### Matching a target density within a set of crystals that contain indium

Using LDA in VASP, we look for a crystal with a density of 2.9 g/cm³, within 0.2 g/cm³, among 9 crystals that contain indium. The candidates are calculated one by one. Before starting, here is the mean atomic mass of every candidate:

```
candidate,mean atomic mass (u)
In2Au (antifluorite),142.2
InCu2 (P6_3/mmc),80.6
La3In (Cu3Au type),132.9
In3Sb (Cu3Au type),116.6
InF (zinc blende),66.9
LaInPt (P-62m),149.6
ZrIn (P4/mmm),103.0
In2Se3 (C2/m),93.3
Na3In (Fm-3m),45.9
```

To choose the next candidate, we use a trend seen in earlier results for crystals that contain indium: those with a higher mean atomic mass mostly have a higher density.

Starting with InCu2, we get a density of 9.4 g/cm³. The result is above the target. We therefore pick a crystal with a lower mean atomic mass, Na3In (45.9 u), and get 2.8 g/cm³. This is within the tolerance, so this crystal is the one we were looking for.